**Matching a prescribed shear modulus within crystals of space group Immm**

Among 13 crystals of space group Immm, one with a shear modulus of 27 GPa within 5 GPa is sought. Candidates are calculated one after another using PBE in VASP 6.6.1.

Values of volume per atom for the candidates, obtained in earlier calculations, are collected in the table below.

```
candidate  volume per atom (Å³)
Pb5SeS4                  27.675
Cs3BrCl2                 46.355
Sc2GaN3                  11.028
Sc2AlN3                  10.605
Sc2BiN3                  13.417
TiSiSn2O8                10.939
Al2CuAg2                 15.897
Mg6SiGe2                 21.797
LiC                      11.748
Ga2InN3                  10.921
Zr3GeO8                  12.262
Sc2InN3                  12.050
LuSc2N3                  12.220
```

In earlier work on crystals of space group Immm, crystals with a larger volume per atom were mostly found to have a lower shear modulus. The search uses this tendency to select candidates.

The first candidate is LuSc2N3, with a shear modulus of 148 GPa.

As the result exceeds the target, the next candidate has a larger volume per atom. This is Cs3BrCl2, at 46.355 Å³, which gives 6 GPa.

A result below the target calls for a crystal with a smaller volume per atom. The next candidate, Pb5SeS4 (27.675 Å³), gives 29 GPa.

Pb5SeS4 meets the target with 29 GPa, after three runs.